**Selecting from crystals that contain silicon a crystal of given minimum direct gap**

Which of 10 crystals that contain silicon has a minimum direct gap of 1.388 eV, within 0.200 eV? Calculations with PBE in ABINIT answer this, one candidate at a time. Before these calculations were made, the structures had been relaxed with a different method, PBEsol.

What is known in advance is the mean atomic mass of each candidate, set out below.

| candidate | structure | mean atomic mass (u) |
|---|---|---|
| SiO2 | C222_1 | 20 |
| TiSiO4 | F-43m | 23 |
| Si4SnC5 | P3m1 | 29 |
| SiSn | P6_3/mmc | 73 |
| Na2MoSiO6 | R-3 | 27 |
| SiO2 | P1 | 20 |
| Si4SnC5 | I-4m2 | 29 |
| WSi3O8 | C2 | 33 |
| Si6GeSn | Pm | 45 |
| SiGe3 | P3m1 | 61 |

Earlier results for crystals that contain silicon show that those with a higher mean atomic mass mostly have a smaller minimum direct gap. This guides the choice among the candidates.

1. Taking Si6GeSn as the first candidate, we obtain a minimum direct gap of 0.316 eV.
2. The value is below the target, and the next candidate is therefore WSi3O8, whose mean atomic mass of 33 u is lower. Its result is 1.447 eV.

This meets the target 1.388 eV within the tolerance, and the search among the crystals concludes after two runs.